The target is a maximum zone-centre phonon frequency without LO shift of 243.14 cm⁻¹ for Sb4Te2SeS3 (single layer), with a tolerance of 0.40 cm⁻¹. The setting varied is the strain along a shortest lattice vector under uniaxial stress. Each run uses PET-OMat-S in UPET. Calculations are available only at 0, +1, +2 and +4 %.

The first run is at +4 %. It gives 238.90 cm⁻¹. The first run used an extreme setting. Its value was too low. Only settings on one side remain. The next run uses +1 %. It gives 245.03 cm⁻¹.

A linear estimate from the last two runs puts the target near +1.9 %. The closest setting that can be used is +2 %. The run there gives 243.04 cm⁻¹. The tolerance is met. The search took three runs in total.